## Finding the biaxial strain in the (0001) plane at which Hf3P2S3 (P-62m) reaches a target density

For Hf3P2S3 (P-62m), the biaxial strain in the (0001) plane is varied until the density comes to 7.75 g/cm³, within 0.03 g/cm³. The calculations use PBE in VASP 6.6.1. Runs are possible at -4.5, -3, -1.5 and 0 % only.

Run 1, at -4.5 %: 7.94 g/cm³. The search moves to -1.5 %, because the value is too high and stretching a crystal usually lowers its density. At -1.5 % the result is 7.58 g/cm³. A linear estimate from the last two runs puts the target near -2.9 %. The next run is at -3 %, the closest setting available, and gives 7.75 g/cm³. That meets the target of 7.75 g/cm³. Search complete.